This search runs through 12 crystals of three elements, one PBE calculation in CP2K at a time, until an effective electron mass of 1.448 mₑ, within 0.050 mₑ, turns up. Each candidate's minimum direct gap comes from earlier calculations and appears in the table below.

| candidate | minimum direct gap (eV) |
|---|---|
| Mg4ZnO5 (Immm) | 3.232 |
| RbPbBr3 (cubic perovskite) | 1.629 |
| KClO3 (R3m) | 5.146 |
| Zn5Te4S (R3m) | 0.441 |
| ZnHgF4 (I4_1/amd) | 1.526 |
| Y4GaN5 (R3m) | 1.260 |
| ZrCoP (half-Heusler) | 1.987 |
| MoSnO5 (Pm) | 1.353 |
| Sc2GaN3 (C2/m) | 1.090 |
| LiBiO3 (R-3) | 1.249 |
| MgPb2F6 (P-3m1) | 4.723 |
| K2CO3 (C2/c) | 3.794 |

Among crystals of three elements, a larger minimum direct gap mostly goes with a larger effective electron mass, according to earlier results. The search uses this to pick its next candidate.

First up is ZnHgF4, yielding 0.320 mₑ.

Too low. We turn to MgPb2F6, whose minimum direct gap is larger at 4.723 eV, and obtain 0.743 mₑ.

The result falls short. The next candidate, KClO3, has a larger minimum direct gap of 5.146 eV and yields 1.474 mₑ.

That matches the target of 1.448 mₑ, and the search ends after three runs.